In this example we search 12 point defects in crystals that contain carbon for a substitution energy of 0.951 eV, allowing 0.200 eV, and we calculate the substitution energy of one candidate at a time with PET-MAD-S 1.6 in UPET.

From earlier calculations we already know the change in volume per atom of each candidate, as listed in the following table.

| candidate | crystal structure | defect | change in volume (%) |
|---|---|---|---|
| Si2GeC | Pmm2 | P-doped, cell of 32 atoms | -0.3 |
| Ti4C3 | R-3m | Hg-doped, cell of 28 atoms | 1.7 |
| Zr3VC4 | Pm-3m | Mo-doped, cell of 32 atoms | 0.1 |
| TaNbCN | P3m1 | B-doped, cell of 36 atoms | 0.6 |
| TaVC2 | R-3m | W-doped, cell of 28 atoms | -0.3 |
| HfTa3C4 | Pm-3m | N-doped, cell of 32 atoms | -0.1 |
| Si4GeC2 | R3m | As-doped, cell of 42 atoms | 0.4 |
| HfTi2CN2 | Imm2 | Pb-doped, cell of 30 atoms | 3.8 |
| Si4SnC5 | R3m | B-doped, cell of 40 atoms | 0.9 |
| SiSn2C | P-4m2 | Ga-doped, cell of 32 atoms | -1.8 |
| Ti2AlC | P6_3/mmc | Ga-doped, cell of 32 atoms | -0.2 |
| Zr5Al2C3 | R-3m | B-doped, cell of 30 atoms | 0.9 |

Our choice is guided by earlier results for point defects in crystals that contain carbon, in which a larger change in volume per atom mostly went along with a higher substitution energy.

The first candidate is N-doped HfTa3C4, and the calculation gives a substitution energy of -1.285 eV. To raise the result, a candidate with a larger change in volume per atom is selected: B-doped Si4SnC5 (0.9 %), giving 1.050 eV. For B-doped Si4SnC5 we obtain 1.050 eV, which meets the target of 0.951 eV, and we stop after two runs.